### Finding the biaxial strain in the (001) plane that gives SnSiO4 (C222_1) the wanted in-plane stress

The question is at which biaxial strain in the (001) plane the in-plane stress of SnSiO4 (C222_1) reaches 0.39 GPa, within 0.04 GPa. I answered it with PBEsol calculations in GPAW 26.7.0. At the moment the only settings I can compute are -2, -1, +1 and +2 %.

I started at +1 %. That gives 0.20 GPa. Right now the value is too low. Since more stretching needs more tensile stress, I moved to +2 %. The value there is 0.41 GPa. That is close enough to the target of 0.39 GPa, and I stopped there. For exactly 0.39 GPa, interpolation between the runs gives about +1.90 %.